Calculations with MACE-MPA-0 in MACE 0.3.16 are used to find the biaxial strain in the (10-10) plane at which BaZrN2 (R-3m) has a density of 6.74 g/cm³. A deviation of up to 0.01 g/cm³ is accepted. Runs can only be done at -1.6, -0.8, 0, +0.8 and +1.6 %.

The first run, at 0 %, gives 6.60 g/cm³. The current result is too low, and stretching a crystal usually lowers its density. The search therefore continues with −1.6 %, which gives 6.75 g/cm³. This is within the tolerance. The search is complete.